Among 10 crystals of space group Cm that contain phosphorus, we want one whose effective electron mass comes to 0.22 mₑ, within 0.01 mₑ. Calculations run one candidate at a time with PBEsol in SIESTA. Before these calculations, all structures were relaxed with PBE.

Below is the band gap of each candidate, as found in earlier calculations.

<table>
<tr><th>candidate</th><th>band gap (eV)</th></tr>
<tr><td>Al2Ga4As3P3</td><td>1.0</td></tr>
<tr><td>GaInP2</td><td>0.7</td></tr>
<tr><td>AlGa2InP4</td><td>1.2</td></tr>
<tr><td>Al2GaInP4</td><td>1.2</td></tr>
<tr><td>Al3BP4</td><td>0.8</td></tr>
<tr><td>Al6Ga2P7N</td><td>0.5</td></tr>
<tr><td>Ga3InP4</td><td>0.9</td></tr>
<tr><td>Al3InP4</td><td>1.6</td></tr>
<tr><td>AlIn5As3P3</td><td>0.3</td></tr>
<tr><td>Ga2B3P2N3</td><td>1.0</td></tr>
</table>

Among crystals of space group Cm that contain phosphorus, a larger band gap has mostly gone with a larger effective electron mass in earlier results. We use that to guide the choice.

First up is Al3InP4, with an effective electron mass of 0.39 mₑ. The value lies above the target, and AlGa2InP4, whose band gap of 1.2 eV is smaller, is tried next. The result is 0.22 mₑ. That matches the target of 0.22 mₑ, and the search ends after two runs.